Finding the strain along [100] under uniaxial stress at which In4SbAs3 (Cm) reaches a target volume per atom

At which strain along [100] under uniaxial stress does the volume per atom of In4SbAs3 (Cm) come to 29.669 Å³, within 0.020 Å³? This was determined from PBEsol calculations in VASP 6.6.1. Within this study, runs can be made at -1.6, -0.8, 0, +0.8 and +1.6 % and at no other setting.

We started at 0 %, which gives 29.786 Å³. At this stage the result was too high. It is known that stretching a crystal usually gives it more volume, so −1.6 % was chosen next, giving 29.554 Å³. Linear estimation from the last two results places the target near −0.81 %, so we ran −0.8 %, which yields 29.668 Å³. This lies within the tolerance, and the search for 29.669 Å³ ended after three runs.